Finding the strain along [001] under uniaxial stress that gives BaTiO3 (P4mm) a chosen band gap

Here the task is to find the strain along [001] under uniaxial stress that brings the band gap of BaTiO3 (P4mm) to 3.39 eV, with a tolerance of 0.01 eV. The runs are done with G0W0@LDA in ABINIT. I should add that the structures themselves were relaxed earlier with PBE, not with the method used for these values. I can only run the calculation at -4.5, -3, -1.5 and 0 %, so I will restrict the search to these settings.

My first calculation is at -1.5 %. It gives 3.36 eV. That is too low, and a single run does not tell me which way to go, so I try -3 % next. This gives 3.31 eV. From a straight line through the two latest points I estimate about -0.6 %. So I run at 0 %, the nearest setting available, and find 3.39 eV. That meets the target: at 0 % the value is 3.39 eV, and it took three runs.